## A screen of crystals that contain selenium for a chosen band gap

Among 11 crystals that contain selenium, we look for a band gap of 0.790 eV, give or take 0.050 eV. The candidates are calculated one after another using LDA in GPAW 26.7.0. All calculations start from structures relaxed earlier with r2SCAN. The table below gives the known mean atomic mass of each candidate.

| candidate | mean atomic mass (u) |
|---|---|
| ZrSeO (P4/nmm) | 62 |
| MgZn2Se3 (P3m1) | 65 |
| Zn2CdSe3 (Cmc2_1) | 80 |
| ZrSe2 (Pca2_1) | 83 |
| ZnSe (P6_3mc) | 72 |
| PbSeS (P4/mbm) | 106 |
| HgSe (zinc blende) | 140 |
| Zn2SeS (R3m) | 60 |
| Pb2TeSe (P4mm) | 155 |
| Li2GeSe3 (Imm2) | 54 |
| AlCuSe2 (P6_3/mmc) | 62 |

We let earlier results for crystals that contain selenium guide the choice. In those, the ones with a higher mean atomic mass mostly have a smaller band gap.

The first candidate is HgSe, with a band gap of 0.000 eV. That is too low, so the next candidate should have a lower mean atomic mass: Zn2CdSe3, with 80 u. It gives 0.805 eV. This is close enough, so the search ends with this crystal after two runs.